To find the biaxial strain in the (0001) plane at which TiAl (WC type) had a volume per atom of 16.743 Å³, within 0.030 Å³, a series of PBEsol calculations was run in ABINIT. Only the settings 0, +1, +2 and +3 % were available for the runs.

The search began at 0 %, which gave 16.289 Å³. The result up to this point had been too low. As stretching a crystal usually gives it more volume, +2 % lay on the side that should correct this, and it gave 16.737 Å³. The search was therefore finished, having reached 16.743 Å³ within the tolerance.